The target is a lattice parameter c of 20.5051 Å for W2SiC (R-3m), with a tolerance of 0.0200 Å. The setting varied is pressure, and each point is calculated with PBEsol in the unnamed plane-wave code. The accessible settings are limited to 0, 1.5, 3 and 4.5 GPa.

The first run, at 0 GPa, gives 20.1974 Å. Too low a value from the first run, made at the outermost setting, leaves one side to search. Running 3 GPa next yields 20.2135 Å. The last step went the right way but not far enough. Going further, to 4.5 GPa, gives 20.5181 Å. The tolerance is met, and the search concludes.